**Finding the biaxial strain in the (001) plane that gives Cu3AsS4 (Pmn2_1) the wanted density**

The question is at which biaxial strain in the (001) plane the density of Cu3AsS4 (Pmn2_1) reaches 4.428 g/cm³, within 0.006 g/cm³. We answer it with PET-OMat-S calculations in UPET. The set of possible runs is limited to -1, -0.5, 0, +0.5 and +1 %.

Starting at 0 %, the result is 4.396 g/cm³.

The current value is too low. It is known that stretching a crystal usually lowers its density. Following that, the next setting is -0.5 %, with a result of 4.427 g/cm³. This is close enough to the target of 4.428 g/cm³, and we can stop.